### A target band gap among crystals that contain oxygen

Among 10 crystals that contain oxygen, one with a band gap of 2.65 eV is sought, within 0.10 eV. The candidates are calculated one by one with HSEsol in VASP 6.6.1. Geometries were taken from an LDA relaxation done beforehand.

Below is the mean atomic mass of each candidate, known before the search.

```
candidate                  mean atomic mass (u)
LaNbSi2O8 (I-4m2)                            35
LuScTiGeO6 (R3)                              44
NaLiO (P6_3/mmc)                             15
AlCuO2 (P6_3/mmc)                            31
HfWO4 (I-4m2)                                71
BaSrTi2O6 (Cm)                               42
YTaSi2O8 (I-4m2)                             38
PbTiO3 (cubic perovskite)                    61
BaSrTi2O6 (Fm-3m)                            42
Ba2SrCaTi4O12 (Imm2)                         39
```

Earlier results for crystals that contain oxygen show a trend. Those with a higher mean atomic mass mostly have a smaller band gap. This trend guides the choice of candidates. First, LuScTiGeO6 is calculated. It gives 2.87 eV. The last result is too high. A higher mean atomic mass should help, so PbTiO3 (61 u) is calculated. It gives 2.64 eV. The result is within the tolerance of the target. This crystal is the answer, found after two runs.